# Finding the strain along [010] under uniaxial stress that gives SnS (Cmcm) the right band gap

The aim here is to find the strain along [010] under uniaxial stress at which the band gap of SnS (Cmcm) reaches 0.350 eV, within 0.007 eV. Calculations with r2SCAN+rVV10 in VASP provide the answer. Because runs can only be performed at -1.6, -0.8, 0, +0.8 and +1.6 %, the question comes down to choosing among these settings.

The first run, at 0 %, gives 0.302 eV. Since the value is too low and the direction is not yet known, a second run is made at +0.8 %. It yields 0.281 eV. Fitting a straight line to the last two points puts the target near -1.83 %. At -1.6 %, the nearest setting available, the result is 0.365 eV. A straight line through the last two runs reaches the target at about -1.17 %. The nearest available setting is -0.8 %, which gives 0.331 eV. The search closes without a match. The target of 0.350 eV lies between the results for -1.6 % and -0.8 %, two adjacent settings, but both miss by more than the tolerance allows. Of the pair, -1.6 % comes nearest with 0.365 eV. Interpolating linearly between them puts the target at about -1.25 %.